Finding a crystal with a given maximum zone-centre phonon frequency without LO shift among crystals that contain sodium

Let us find, among 13 crystals that contain sodium, one whose maximum zone-centre phonon frequency without LO shift is 288.80 cm⁻¹ within 20.00 cm⁻¹. We calculate the candidates one by one with MACE-MPA-0+D3(BJ) in MACE 0.3.16.

We start from the volume per atom of the candidates, which earlier calculations provide:

<table>
<tr><th>candidate</th><th>volume per atom (Å³)</th></tr>
<tr><td>Na2GeS3 (Cmc2_1)</td><td>24.41</td></tr>
<tr><td>Na2ZnSiO4 (C222_1)</td><td>12.85</td></tr>
<tr><td>NaLaAu4O8 (I-4)</td><td>13.74</td></tr>
<tr><td>NaTlSe2 (R-3m)</td><td>24.64</td></tr>
<tr><td>NaLaTi2O6 (P4/mmm)</td><td>11.74</td></tr>
<tr><td>NaLiNb2Br12 (Pc)</td><td>29.22</td></tr>
<tr><td>Na3GaO3 (C2/m)</td><td>13.54</td></tr>
<tr><td>NaCoO2 (R-3m)</td><td>9.62</td></tr>
<tr><td>NaZr2BiO6 (P4mm)</td><td>14.75</td></tr>
<tr><td>NaTaSe3 (R3c)</td><td>23.63</td></tr>
<tr><td>NaCrO2 (R-3m)</td><td>10.59</td></tr>
<tr><td>NaLaZr2O6 (Cm)</td><td>14.32</td></tr>
<tr><td>Na2NbAsO6 (R32)</td><td>13.96</td></tr>
</table>

For crystals that contain sodium, earlier results show the volume per atom and the maximum zone-centre phonon frequency without LO shift mostly moving in opposite directions, so a larger volume per atom suggests a lower maximum zone-centre phonon frequency without LO shift. That guides our choice.

1. First up is NaLaAu4O8, with a result of 599.97 cm⁻¹.
2. That's above the target. Next is Na2GeS3, whose volume per atom is larger at 24.41 Å³, and it gives 400.22 cm⁻¹.
3. Too high a result points to a larger volume per atom, and NaLiNb2Br12, at 29.22 Å³, is calculated next, yielding 280.44 cm⁻¹.

So this crystal is the one we were looking for.